For BaSrHf2O6 (Amm2), we search for the biaxial strain in the (001) plane that brings the density to 8.012 g/cm³. A result within 0.020 g/cm³ counts as a match. The method is LDA, and the program is VASP 6.6.1. Only the following settings are possible for the runs: -1, 0, +1 and +2 %.

The first result, at -1 %, is 8.335 g/cm³.

It is known that stretching a crystal usually lowers its density. The current value is too high, so the next setting was +1 %. This run gave 8.122 g/cm³.

Fitting a straight line to the last two runs, we expect the target at about +2.0 %. We run at +2 %, as close as we can get. The result is 8.019 g/cm³.

This is within the tolerance of the target, so the search ends.